# Progress on matching a set minimum direct gap among crystals of space group R3m

We set out to find which of 11 crystals of space group R3m has a minimum direct gap of 5.976 eV, within 0.200 eV, calculating the minimum direct gap with PBE0@PBE in GPAW 26.7.0 for one candidate at a time. We took the crystal structures as relaxed earlier with PBE. The table below gives the mean atomic mass of each candidate, which was known before the search began.

```
candidate   mean atomic mass (u)
AlInAs2                       73
AlBN2                         16
LiNbO3                        30
GaInP2                        62
BaSnO2                        72
SrCaTeS                       72
Na2ZrAlBO6                    25
NaLaSeO                       64
K2ZrAlBO6                     28
NaLiBrCl                      36
Li2ZrAlBO6                    22
```

Since earlier work on crystals of space group R3m found that a higher mean atomic mass usually accompanies a smaller minimum direct gap, the candidates were chosen with this in mind. The first candidate was GaInP2, whose minimum direct gap came out as 1.849 eV. With the value below the target, we moved to AlBN2, whose mean atomic mass of 16 u is lower, and found 6.021 eV. This is the crystal that was sought, so the search ended here after two runs.